**Biaxial strain in the (100) plane as a control parameter for the band gap of LaNbSi2O8 (I-4m2)**

For LaNbSi2O8 (I-4m2), the biaxial strain in the (100) plane is sought at which the band gap comes to 2.248 eV, with a tolerance of 0.020 eV. Each run is a PBEsol calculation in VASP. Calculations are available only at 0, +0.8, +1.6 and +2.4 %.

The initial run is made at 0 % and gives 2.367 eV. A value that is too high at the extreme setting of the range leaves only one direction open. The search continued with +0.8 % and obtained 2.255 eV. This lies within the tolerance, and the search ends after two runs.